### Crystals of space group Pmm2: picking a crystal by its density

The search covers 13 crystals of space group Pmm2. The goal is a density of 14.92 g/cm³ within 0.30 g/cm³, calculated for each candidate in turn with PBE in VASP. The table below lists the mean atomic mass of every candidate, which is already known.

```
candidate,mean atomic mass (u)
Cu6SnSb,78
In3CuAu2PdSn,128
NiCuSnBi,112
BaSrTiPbO6,58
Al3GaAsP3,40
YHfNbAl,97
Ti3Zn,52
Ru5Mo3,99
CsScSO,56
InAuPdPt,153
Lu2Zn4CoPb4,136
Al3Ru2W3,104
SrHgPCl,89
```

Earlier results for crystals of space group Pmm2 show that a higher mean atomic mass mostly goes with a higher density. We use this to choose the next candidate.

The first candidate is NiCuSnBi, and its density comes out as 9.46 g/cm³.

To raise the value, you take InAuPdPt, with a higher mean atomic mass (153 u), and obtain 14.78 g/cm³.

The value is close enough to 14.92 g/cm³, so this crystal is the answer.